On the strain along [1-100] under uniaxial stress required for a prescribed volume per atom of AlAs (wurtzite)

At which strain along [1-100] under uniaxial stress does the volume per atom of AlAs (wurtzite) attain 21.76 Å³, within a tolerance of 0.01 Å³? This question is addressed by GFN1-xTB calculations in tblite. Calculations could be carried out only at -0.75, 0, +0.75 and +1.5 %.

At 0 %, the first result is 21.69 Å³. The value obtained so far is too low. Since stretching a crystal usually gives it more volume, the next run used +0.75 %, which gave 21.76 Å³. With this result inside the tolerance, the search is complete after two runs in total.